**Search for the share of Hg replaced by Be at which HgTe (zinc blende) reaches a set Poisson's ratio**

I want to find the share of Hg replaced by Be at which HgTe (zinc blende) has a Poisson's ratio of 0.3969, within 0.0080. For this, I run PET-OMAD-S calculations in UPET. My calculations are restricted to the settings 0, 25, 75 and 100 %, so I cannot evaluate any value in between.

I start at 75 %. The result is 0.2925.

With the value below the target and only one run done, I probe at 0 %. The result is 0.3921. With this the target is met, and I close the search after two runs.